The question is which of 12 crystals of space group P-3m1 has a shear modulus of 50.89 GPa within 3.00 GPa. To answer it, we calculate the shear modulus with WC in SIESTA, taking the candidates one by one. From earlier calculations we already know the volume per atom of each candidate, as listed in the following table.

```
candidate   volume per atom (Å³)
Al2InF9                     13.9
YIn2N3                      13.3
Mg3SeO2                     13.0
CaMg2N2                     13.2
CdPb2Te3                    31.5
Sr3ZrTi2O9                  12.6
GeSn                        29.4
HgPb2Te3                    31.5
CaMg2As2                    23.2
CaMg2Bi2                    29.9
CsLi3S2                     31.3
CaMg2Sb2                    28.1
```

Since earlier results for crystals of space group P-3m1 mostly pair a larger volume per atom with a lower shear modulus, we can use the volume per atom to steer the search among these candidates. For the first candidate, CdPb2Te3, the shear modulus comes to 19.86 GPa. To raise the result, a candidate with a smaller volume per atom is selected: CaMg2Sb2 (28.1 Å³), giving 27.86 GPa. Since the value is too low, the search turns to a smaller volume per atom, choosing Al2InF9 (13.9 Å³). It gives 51.01 GPa. The result lies close enough to the target of 50.89 GPa, and this crystal is therefore the one sought.